In this example, the question is at which biaxial strain in the (10-10) plane the strain normal to the plane of SiO2 (P6_222) reaches −1.514 %, within 0.300 %. To answer it, we run calculations with PBE in VASP. In this tutorial, the only settings we can run are -3, -1.5, +1.5 and +3 %.

At −3 %, the first run comes out at 3.028 %. So far the value is too high. Since a crystal that is stretched in a plane usually gets thinner across it, the next setting should lie on the side this points to, so we try −1.5 %. It gives 1.511 %. Next, we draw a straight line through the last two points. It meets the target near +1.5 %, so we run at +1.5 %, the closest setting, and get −1.528 %. That is within the tolerance of the target, so the search is finished.